# Finding the biaxial strain in the (0001) plane that gives CaAlSiH (P3m1) the elastic constant C12 we want

We now use Quantum ESPRESSO and PBEsol to find out at what biaxial strain in the (0001) plane the elastic constant C12 of CaAlSiH (P3m1) comes to 61 GPa, allowing a tolerance of 1 GPa. Runs are possible at -3, -2, -1 and 0 %, and at no other settings in between or beyond these.

Our first calculation is at 0 %. The result is 52 GPa. Our first run sat at one end of the range of settings, and the value it gave was too low. The only way forward is towards the other end, so we try -2 % next and obtain 61 GPa. This lies within the tolerance, so the search is finished after two runs.